For Al3AgAs2Te2 (P-4m2) we are looking for the share of As replaced by P that gives a lattice parameter c of 12.47 Å, with a tolerance of 0.01 Å. The calculations use PET-OMat-S in UPET 0.3.1. The settings we can run are 0, 25, 50, 75 and 100 %, and those are the only ones available to us.

A first run at 100 % gives 12.35 Å. Starting at the edge of the available settings gave a value below what we want. Nothing lies past that edge, so the search can only continue inward, with 75 %. That run gives 12.39 Å. If we draw a straight line through the last two points, it hits the target near 25 %. So we run at 25 %, the closest available setting, and get 12.47 Å. Close enough, so no further runs are needed.